Among 13 crystals of space group R-3c, we look for one whose band gap is 3.67 eV, give or take 0.20 eV, using LDA (VWN) in FLEUR to calculate one candidate after another. All geometries had first been relaxed with PBE, a different method from the one used here.

For each candidate, the table below gives its mean atomic mass, which is known beforehand.

| candidate | mean atomic mass (u) |
|---|---|
| LaCoO3 | 49 |
| ScF3 | 25 |
| GaBiO3 | 65 |
| Y2O3 | 45 |
| YAlO3 | 33 |
| LiBiO3 | 53 |
| LiTaO3 | 47 |
| GaF3 | 32 |
| TeO3 | 44 |
| Al2O3 | 20 |
| LaRhO3 | 58 |
| LiNbO3 | 30 |
| InF3 | 43 |

A pattern from earlier results for crystals of space group R-3c helps here: those whose mean atomic mass is higher mostly have a band gap that is smaller. Calculated first, GaF3 yields a band gap of 4.41 eV. The value is above the target, so the next choice is YAlO3, with a higher mean atomic mass of 33 u, and it gives 4.97 eV. Contrary to the rule of thumb, YAlO3 lands further from the target, a sign that mean atomic mass alone does not decide the outcome. We go on. Since the result is too high, the search turns to InF3, whose mean atomic mass is higher at 43 u. Its result is 3.73 eV. That matches the target of 3.67 eV within the tolerance, so the search ends with this crystal.